# A wanted shear modulus sought among crystals of four elements

The search concerns 10 crystals of four elements, of which one with a shear modulus of 24 GPa (within 2 GPa) is wanted. Each shear modulus is calculated separately with SevenNet-l3i5+D3(BJ) in SevenNet 0.13.0.

The volume per atom of each candidate is known from earlier calculations and is listed below.

\begin{tabular}{lr}
\hline
candidate & volume per atom (Å³) \\
\hline
NaLi5CdBr8 (Immm) & 22.471 \\
Cd3Hg4Se3S4 (R3m) & 27.220 \\
La3YI4O4 (I4mm) & 25.561 \\
LuScBr2O2 (P4mm) & 18.724 \\
Na2NbSbO6 (R-3) & 11.871 \\
La2YScO6 (R3) & 14.592 \\
WMoSe2S2 (P-6m2) & 18.530 \\
Ca4BiAsO (Cmcm) & 24.313 \\
Si2Sb2Te3S3 (P1) & 26.916 \\
AlInCu2O4 (P-3m1) & 11.858 \\
\hline
\end{tabular}

For crystals of four elements, a larger volume per atom has mostly been found together with a lower shear modulus. The next candidate is chosen on this basis.

The search starts with La2YScO6, giving 57 GPa. The value lies above the target. The next candidate, La3YI4O4, has a larger volume per atom (25.561 Å³) and yields 18 GPa. From a linear estimate through the last two results, the target corresponds to a volume per atom of about 23.873 Å³. The closest remaining candidate is Ca4BiAsO, with 24.313 Å³, which yields 18 GPa. This is too low, so a crystal with a smaller volume per atom is taken next: NaLi5CdBr8, with 22.471 Å³. It gives 15 GPa. For NaLi5CdBr8, the value departs from the target against expectation. Evidently more than the volume per atom matters, and further candidates are calculated. As the value is too low, LuScBr2O2 is calculated next, its volume per atom being smaller at 18.724 Å³. The result is 24 GPa. With this result, the search is concluded. This crystal meets the target.